The shear modulus of crystals that contain indium: a screening study

Calculations with PBEsol in the unnamed code are made one candidate at a time to find which of 10 crystals that contain indium has a shear modulus of 67 GPa, within 2 GPa.

Previously calculated values of formation energy are as follows.

| candidate | structure | formation energy (eV/atom) |
|---|---|---|
| InN | wurtzite | 0.0017 |
| Th2InH4 | I4/mcm | −0.5507 |
| In6SbP5 | P3m1 | −0.1493 |
| ScGa4In3O12 | C2/m | −2.0295 |
| GaIn2As2N | I-4m2 | −0.0338 |
| ScIn3N4 | Pm | −0.4241 |
| ZrInAgTe3 | P2_1/m | −0.5053 |
| In2Ag2SnSb | P-4m2 | 0.0009 |
| ScInO3 | R32 | −2.5926 |
| In2CoCu | Heusler | 0.1195 |

Earlier results for crystals that contain indium show that a higher formation energy mostly comes with a lower shear modulus. This trend guides the choice of candidates.

The first candidate is GaIn2As2N, with a calculated shear modulus of 34 GPa.

The result is too low. The next candidate, ScGa4In3O12, has a lower formation energy (−2.0295 eV/atom) and gives 77 GPa.

Since the value exceeds the target, a crystal with a higher formation energy is chosen next. This is Th2InH4, at −0.5507 eV/atom, which gives 66 GPa.

This lies inside the tolerance, which identifies this crystal as the one sought.